Using optB88-vdW in CP2K, we calculate the effective electron mass of 10 crystals that contain hafnium one at a time until one lies within 0.02 mₑ of 0.95 mₑ. For each candidate the band gap is already known from previous calculations, as shown below.

| candidate | structure | band gap (eV) |
|---|---|---|
| HfSe2 | CdI2 type | 0.6 |
| HfO2 | P2_1/c | 4.1 |
| Hf3SeS5 | R3 | 1.0 |
| Hf3Se5S | R3 | 0.7 |
| HfTiS4 | P-3m1 | 0.3 |
| HfSnO3 | R-3 | 2.5 |
| HfGeN2 | R-3m | 0.5 |
| HfNF | Pmn2_1 | 2.8 |
| ZrHf3O8 | Cmmm | 3.5 |
| HfPtS4 | P2/m | 0.7 |

Earlier results for crystals that contain hafnium suggest a rule. Those with a larger band gap mostly show a larger effective electron mass, and this steers the choice. First we calculate HfO2: the effective electron mass is 1.31 mₑ. Since the value is above the target, the next choice is HfSnO3, whose band gap is smaller at 2.5 eV. The result is 0.95 mₑ. With this result the target of 0.95 mₑ is met, and the search among the crystals is complete.